The volume per atom of Cu2ZnSnS4 (I-4) is to be brought to 20.21 Å³, within 0.01 Å³. The required strain along [001] under uniaxial stress is found by runs with PET-OMat-S, done in UPET. Only the settings -3, -2, -1 and 0 % are available for runs.

The starting point is 0 %. There, 20.34 Å³ is found.

The present value is too high. The side to search is set by a known relation: stretching a crystal usually gives it more volume. Accordingly -2 % is used. It yields 20.25 Å³.

The target is placed at about -2.9 % by a straight line through the last two runs. The run at -3 %, the nearest setting, gives 20.21 Å³.

The result is close enough to 20.21 Å³, and the search is complete.